The question is which of 9 crystals of space group R3m that contain tellurium reaches a density of 5.35 g/cm³, give or take 0.10 g/cm³. Each candidate gets its own LDA calculation in SIESTA. We start from the mean atomic mass of each candidate, which is already known:

<table>
<tr><th>candidate</th><th>mean atomic mass (u)</th></tr>
<tr><td>Y2Pt2SiTe</td><td>121</td></tr>
<tr><td>Sb4Te3S3</td><td>97</td></tr>
<tr><td>ZnInPTe</td><td>85</td></tr>
<tr><td>NiPtTe2</td><td>127</td></tr>
<tr><td>GeBi2Te2S2</td><td>116</td></tr>
<tr><td>CdHgTeS</td><td>118</td></tr>
<tr><td>ScGe3BiTe6</td><td>112</td></tr>
<tr><td>Ge2Sb4Te5Se3</td><td>108</td></tr>
<tr><td>Ga2Ge2Te5</td><td>103</td></tr>
</table>

Here's a helpful pattern: among crystals of space group R3m that contain tellurium, the mean atomic mass and the density tend to rise together. A higher mean atomic mass mostly means a higher density.

Our first calculation is for Ge2Sb4Te5Se3, and it gives 6.35 g/cm³. Too high. Next is Ga2Ge2Te5, whose mean atomic mass is lower at 103 u, and it gives 6.60 g/cm³. So Ga2Ge2Te5 took us further from the target, even though mean atomic mass said otherwise. Mean atomic mass is only a rough guide, and the search continues. Since the result is above the target, we pick Sb4Te3S3 with its lower mean atomic mass of 97 u. That gives 5.94 g/cm³. The value being too high, the search turns to ZnInPTe, which has a lower mean atomic mass (85 u). Its calculated value is 5.34 g/cm³. This one meets the target of 5.35 g/cm³ within the tolerance, which makes it the crystal we were after.